The question is at which biaxial strain in the (0001) plane the mean nearest-neighbour distance of GaIn6Te6Se (R3m) reaches 3.020 Å, within 0.001 Å. We answer it with PBEsol calculations in VASP 6.6.1. The settings we can actually compute are -1, 0, +1 and +2 %, and no others.

Starting from 0 %, we obtain 3.014 Å. So far the result is too low. The physics helps here: stretching a crystal usually moves its atoms apart. Following that, we run +2 % and obtain 3.026 Å. A linear estimate through the last two runs points to about +1.0 %. We run the nearest setting, +1 %, and obtain 3.020 Å. This is close enough to 3.020 Å, within the tolerance. The search ends after three runs.